We want the thickness of a film with (001) faces at which TiRuSi (Pnma) has a work function of 3.917 eV, to within 0.020 eV. To find it we run PBE in VASP at several settings. Calculations can be done at 3.6, 7.2, 10.9 and 14.5 Å, and at no other setting.

A first calculation at 7.2 Å yields 3.640 eV.

Below target. To learn which way the value moves, we run at 14.5 Å as well and obtain 3.610 eV.

We moved in the wrong direction. The next run is at 3.6 Å, on the other side, and gives 3.915 eV.

The result lies within the tolerance, and we stop the search at this point.